Finding the strain along [100] under uniaxial stress that gives GeSe2 (I-42d) a wanted band gap

Using LDA in GPAW, the band gap of GeSe2 (I-42d) is calculated at several values of the strain along [100] under uniaxial stress until it comes to 1.253 eV, within 0.005 eV. All structures used here come from an earlier relaxation with PBEsol. The calculations are limited to -2.4, -1.6, -0.8 and 0 %, and no other settings are possible.

Run 1 is at 0 %. It gives 1.283 eV. First run: extreme setting, value too high. Only the settings on one side remain, so -0.8 % comes next. Result: 1.254 eV. This is within the tolerance, so the search stops here.